## Search for a target band gap among crystals that contain arsenic

We looked for a band gap of 0.640 eV, within 0.030 eV, among 10 crystals that contain arsenic. One candidate at a time was calculated with PBE+D3 in GPAW. Previous calculations give the formation energy of all candidates. They are summarised in the table that follows.

| candidate | formation energy (eV/atom) |
|---|---|
| GaIn2As3 (I-4m2) | −0.2739 |
| GaInAs2 (Cm) | −0.2931 |
| Ga3As2P (Imm2) | −0.3784 |
| AlGa2In2As3P2 (Cm) | −0.3502 |
| AlIn2As3 (P3m1) | −0.3051 |
| SiAs2O7 (P6_3/m) | −1.4934 |
| AlGaSbAs (P3m1) | −0.2283 |
| AlGa2As3 (P3m1) | −0.3951 |
| AlInBiAs (P3m1) | −0.0522 |
| GaInAs2 (R3m) | −0.2804 |

For crystals that contain arsenic, earlier results indicate that the band gap is mostly smaller where the formation energy is higher. The choice of candidates follows this trend.

The first calculation, for AlIn2As3, gave 0.163 eV. With the result below the target, we turned to AlGa2As3, whose formation energy of −0.3951 eV/atom is lower. It yielded 0.654 eV. It is therefore the crystal that was looked for. The search required two runs.